Target: a band gap of 0.903 eV ± 0.005 eV for Li2CoRhO4 (C2/m). Parameter varied: biaxial strain in the (100) plane. Method: PBE, Quantum ESPRESSO 7.5. The protocol allows calculations at -1.5, -1, -0.5 and 0 % and at no intermediate or further settings.

At -1.5 % the first result is 0.864 eV. Since the result at the extreme setting was already too low, the search continues on the one remaining side with -1 %, which gives 0.900 eV. The value is within the tolerance, which ends the search after two runs.